The task in this exercise is to find the share of As replaced by P that brings the bulk modulus of AlAs (zinc blende) to 71 GPa, to within 1 GPa, using PET-OMAD-S as implemented in UPET. Calculations are available only at the following settings: 0, 25, 50, 75 and 100 %.

Starting at 75 %, the calculation yields 78 GPa. So far the value is above the target. A second point at 100 % gives 83 GPa. Next, a straight line through the two latest points suggests about 40 %. The nearest available choice, 50 %, yields 76 GPa. Drawing a straight line through the last two points gives an estimate of about 14 %. We run the nearest setting, 25 %, and get 71 GPa. So 25 % is the answer, giving 71 GPa.